We searched 13 crystals that contain aluminium for one with an elastic constant C11 of 158.5 GPa, within 7.0 GPa, calculating the elastic constant C11 of each candidate in turn with PBEsol in Quantum ESPRESSO.

Before the search began, we collected the formation energy of each candidate from earlier calculations, as shown in the table.

| candidate | formation energy (eV/atom) |
|---|---|
| Sc2AlInN4 (R3m) | -1.2745 |
| Al4As3P (R3m) | -0.4669 |
| AlCuHg2Se4 (I-4) | -0.3955 |
| AlN (zinc blende) | -1.4773 |
| Ga3AlN4 (P-43m) | -0.8204 |
| Al2GaSbAs2 (I-4m2) | -0.2596 |
| AlCuIr (half-Heusler) | 0.0550 |
| AlPd (CsCl type) | -0.8918 |
| Al3Ag (Cu3Au type) | 0.0189 |
| Ba2NbAlO6 (Fm-3m) | -3.0570 |
| Al3AsP2 (P3m1) | -0.5239 |
| ZnAlCo (half-Heusler) | 0.0192 |
| Al2Pd (antifluorite) | -0.6095 |

The choice of the next candidate followed earlier results for crystals that contain aluminium, in which a higher formation energy was mostly accompanied by a lower elastic constant C11. Al3AsP2 was taken first, and its elastic constant C11 came out at 148.8 GPa. Since the value was too low, the next candidate had a lower formation energy. This was Ga3AlN4, with a formation energy of -0.8204 eV/atom, and it gave 274.2 GPa. The last two results, joined by a straight line, suggested a formation energy of about -0.5468 eV/atom. The next run was therefore for Al2Pd, at -0.6095 eV/atom, and gave 161.3 GPa. That result matched 158.5 GPa within the tolerance, so the search stopped after three runs.